We look for a crystal with a longitudinal speed of sound of 4.0 km/s, give or take 0.2 km/s, among 8 crystals of three elements. The calculations use PET-OMat-S in UPET and are done for one candidate at a time.

We start from known values. The volume per atom of each candidate has been calculated before, and the table shows the results.

```
candidate,volume per atom (Å³)
Co3PdGe4 (Pm),14.1
TiVC (P3m1),12.0
RbAl6Au4 (P-6m2),19.2
Sc3AlN4 (Cmmm),10.8
Si5PbN8 (I-4),10.9
W5Mo3N8 (C2/m),10.2
CaMg2Sb2 (P-3m1),28.9
ScNi3B2 (P6/mmm),10.5
```

Among crystals of three elements, a larger volume per atom mostly goes with a lower longitudinal speed of sound, according to earlier results. This helps us choose the next candidate.

1. Starting with Co3PdGe4, we find a longitudinal speed of sound of 5.1 km/s.
2. The result is above the target. The next candidate should have a larger volume per atom, so we take RbAl6Au4 (19.2 Å³) and obtain 3.9 km/s.

The result fits the target of 4.0 km/s, so this is the crystal we wanted. In all, the search took two runs.